Which of these 9 crystals with the rutile structure has a minimum direct gap of 2.0 eV, within 0.1 eV? To answer that, the candidates were calculated one at a time with LDA in VASP.

The table below lists the volume per atom for each candidate, as known from earlier calculations.

```
candidate  volume per atom (Å³)
CeO2                      15.15
CaH2                      14.65
ThO2                      16.70
ZrO2                      12.50
HgH2                      13.41
MgH2                       9.72
MgC2                      12.19
SrH2                      18.61
HfO2                      12.09
```

The choice is guided by earlier results for crystals with the rutile structure: in those, a larger volume per atom mostly came with a smaller minimum direct gap.

The search begins with CeO2. Its minimum direct gap is 2.3 eV.

The result is above the target. I therefore moved to a crystal with a larger volume per atom, namely ThO2 (16.70 Å³), which gives 4.1 eV.

This time the rule of thumb failed: ThO2 ended up further from the target. Clearly there is more to it than the volume per atom, but the search continues. With the result above the target, I go to a larger volume per atom and calculate SrH2 (18.61 Å³). It gives 2.0 eV.

That is close enough to 2.0 eV, so the search stops with this crystal.